### Selecting a crystal from films that contain magnesium by its work function

The task is to find, among 11 films that contain magnesium, a crystal with a work function of 4.924 eV to within 0.050 eV. Each candidate is calculated in turn with PBE in VASP 6.6.1.

Earlier calculations provide the mean nearest-neighbour distance for every candidate, as summarised below.

\begin{tabular}{lrrr}
\hline
candidate & crystal structure & film & mean nearest-neighbour distance (Å) \\
\hline
CaLiMg2(110) & P4/mmm & 7.7 Å & 3.043 \\
MgAl2(100) & Cmcm & 4.2 Å & 2.879 \\
CaMg(100) & Cmmm & 5.9 Å & 3.337 \\
MgCd3(111) & – & 10 Å, Cd at the surface & 3.143 \\
MgIn3(111) & Cu3Au type & 10.7 Å & 3.213 \\
Mg2AgAu(111) & – & 7 Å, Mg at the surface & 2.921 \\
Mg6Be4Si5(110) & – & 11 Å, Be at the surface & 2.522 \\
YMg(110) & CsCl type & 13.4 Å & 3.252 \\
SrCaMg2(11-20) & – & 7 Å, Sr at the surface & 3.326 \\
SrMg(110) & CsCl type & 11.8 Å & 3.494 \\
BaSrMg2(010) & – & 8 Å, Ba at the surface & 3.290 \\
\hline
\end{tabular}

The choice of candidates was guided by earlier results for films that contain magnesium, in which a larger mean nearest-neighbour distance mostly came with a smaller work function.

1. Starting with YMg(110), the calculated work function is 3.575 eV.
2. The result is below the target, so MgAl2(100), with a smaller mean nearest-neighbour distance of 2.879 Å, is calculated next and gives 3.906 eV.
3. With the result too low, the search moves to Mg6Be4Si5(110), whose mean nearest-neighbour distance of 2.522 Å is smaller, and obtains 4.953 eV.

The search thus ends with this crystal as the one that was sought.